This entry records the search for the pressure at which the elastic constant C12 of Li2S (antifluorite) reaches 70 GPa, within 3 GPa. Each run is a PBE calculation performed in VASP. Calculations are available only at the following settings: 0, 5, 10, 15 and 20 GPa.

A first calculation at 5 GPa returns 36 GPa.

As the result falls short of the target and the direction of change is not yet known, a further run follows at 15 GPa, giving 69 GPa.

This lies within the tolerance around the target of 70 GPa, and the search ends after two runs.